**Screening crystals of space group P6_3mc for a target volume per atom**

Which of 15 crystals of space group P6_3mc has a volume per atom of 16.001 Å³ within 0.600 Å³? Volume per atom is calculated one candidate at a time with r2SCAN in the unnamed plane-wave code. Known mean atomic mass of each candidate:

```
candidate  mean atomic mass (u)
La7Co3                      115
HgS                         116
CdS                          72
Ge3Sn                        84
ZnS                          49
TaC                          96
ScAuC                        85
HfC                          95
CaAlAsO                      39
Zn3CdTe4                    102
BiTeF                       119
MnInCu4                      71
Al2InN3                      35
ScNbInC                      66
La7Ir3                      155
```

Previous results for crystals of space group P6_3mc mostly pair a higher mean atomic mass with a larger volume per atom, and candidates are chosen accordingly.

1. ScAuC first. Its volume per atom comes out as 15.116 Å³.
2. Below the target, so a higher mean atomic mass is tried next. HfC, at 95 u, gives 15.637 Å³.

Close enough to 16.001 Å³, so this is the crystal sought.